The aim here is to find the share of Si replaced by C at which Si (P4_32_12) has a mean nearest-neighbour distance of 1.71 Å, give or take 0.02 Å. Each run uses PET-MAD-S 1.6 in UPET. The available settings are limited to 0, 33.3, 58.3, 75 and 100 %.

Run one is at 0 % and comes out at 2.37 Å.
Run one used an extreme setting, and its value was too high. That leaves settings on one side only, and 58.3 % comes next, giving 1.72 Å.
This result is within tolerance, and the search is done.